### Adjusting biaxial strain in the (0001) plane to reach a chosen density in TiTaC2 (R3m)

Task: set the biaxial strain in the (0001) plane so that the density of TiTaC2 (R3m) is 7.877 g/cm³, within 0.020 g/cm³. Method: PET-MAD-S 1.6. Program: UPET. Calculations can be done at -2, -1, 0, +1 and +2 % and at no other setting.

Start at 0 %. The run gives 7.736 g/cm³. The value is too low. We know that stretching a crystal usually lowers its density. So we move to -2 %. The result is 7.922 g/cm³. The results at -2 % and 0 % bracket the target. So -1 % is next. Result: 7.826 g/cm³. The target 7.877 g/cm³ falls between two neighbouring settings, -2 % and -1 %. Neither result is within the tolerance. The search stops here. The nearest result comes from -2 % and is 7.922 g/cm³. Interpolating linearly, the target would be reached at about -1.5 %.